Screening crystals with the wurtzite structure for band gap

Calculations with r2SCAN in the unnamed code, done one candidate at a time, are used to find which of 10 crystals with the wurtzite structure has a band gap of 4.3 eV within 0.2 eV.

Below, the candidates appear with their mean atomic mass, which is known in advance.

```
candidate  mean atomic mass (u)
CdO                        64.2
BSb                        66.3
AlAs                       51.0
HgSe                      139.8
InP                        72.9
BP                         20.9
BAs                        42.9
BN                         12.4
MgO                        20.2
WN                         98.9
```

For crystals with the wurtzite structure, earlier results show that the band gap is mostly smaller where the mean atomic mass is higher. This rule guides which candidate comes next. The search opens with BN, whose band gap comes out as 5.8 eV. With the result too high, BAs is chosen for its higher mean atomic mass of 42.9 u. It returns 1.3 eV. From a linear estimate the target lies near a mean atomic mass of 22.6 u. Among the candidates left, BP at 20.9 u is closest. It returns 1.2 eV. BP does not follow the rule of thumb: its result lies further from the target. The mean atomic mass is only part of the picture. Since the result falls short of the target, MgO follows, its mean atomic mass being lower at 20.2 u. The result is 4.2 eV. This is the crystal the search was looking for, found after four runs.